Target band gap for Mo2Se3S (single layer): search over biaxial strain in its plane

This search targets a band gap of 1.67 eV, within 0.02 eV, for Mo2Se3S (single layer), varying the biaxial strain in its plane. All runs use r2SCAN in VASP 6.6.1. Calculations are available only at the following settings: -1.6, -0.8, 0, +0.8 and +1.6 %.

Run 1 is made at -1.6 % and gives 1.72 eV.

The first run used the extreme setting at one end of the available range, and its value was already too high. Only settings on one side of it could therefore bring the value down, and the next run used -0.8 %, which gave 1.66 eV.

This is within the tolerance, and the search was stopped after two runs.